### Finding the thickness of a film with (001) faces that gives BaSe (rock salt) the band gap I want

To find the thickness of a film with (001) faces at which BaSe (rock salt) has a band gap of 1.954 eV (within 0.010 eV), I ran a series of TPSS calculations with VASP 6.6.1. The geometries used here come from an earlier relaxation with PBEsol. Runs are only possible at 6.6, 9.9, 13.1 and 16.4 Å, so the answer has to come from one of those settings.

The search begins at 13.1 Å, which gives 1.910 eV. That is too low, and since a single run does not show which way to go, a second run was made at 9.9 Å, giving 1.955 eV. That falls within the tolerance, so no further runs are needed.